A target minimum direct gap among sheets that contain tin

The aim is to find, among 11 sheets that contain tin, a crystal whose minimum direct gap is 2.41 eV within 0.10 eV. We calculate one candidate after another, using PBE+D3 in CP2K. Before starting, we gather the mean nearest-neighbour distances of the candidates from earlier calculations, as shown in the table below.

```
candidate          form  mean nearest-neighbour distance (Å)
SnS2           5 layers                                 2.61
ZnSn2O3    single layer                                 2.12
CdSnO2     single layer                                 2.24
ZnSnO2     single layer                                 2.09
ZnSnBr6        2 layers                                 2.65
SnSeS          3 layers                                 2.67
ZnSn3O4        2 layers                                 2.13
SnO            4 layers                                 2.27
SnSe2          4 layers                                 2.76
BaSnF4     single layer                                 2.37
Sn2Se3S        2 layers                                 2.70
```

Within sheets that contain tin, earlier results show the mean nearest-neighbour distances and minimum direct gaps mostly moving in opposite directions, with a larger mean nearest-neighbour distance usually meaning a smaller minimum direct gap. This is what guides our choice.

The first candidate is SnO, and its minimum direct gap comes out as 1.83 eV.

That is too low, so next comes a crystal with a smaller mean nearest-neighbour distance: ZnSn3O4, whose mean nearest-neighbour distance is 2.13 Å. It gives 1.80 eV.

The rule of thumb fails for ZnSn3O4, whose result lies further from the target. So the mean nearest-neighbour distance is not all that counts. We continue. To bring the result up, we choose ZnSnO2, whose mean nearest-neighbour distance is smaller at 2.09 Å. The calculation gives 3.30 eV.

Too high, so we move to a larger mean nearest-neighbour distance and try ZnSn2O3 (2.12 Å). Its result is 2.41 eV.

Its value matches the target of 2.41 eV within the tolerance, so this is the crystal the search was meant to find.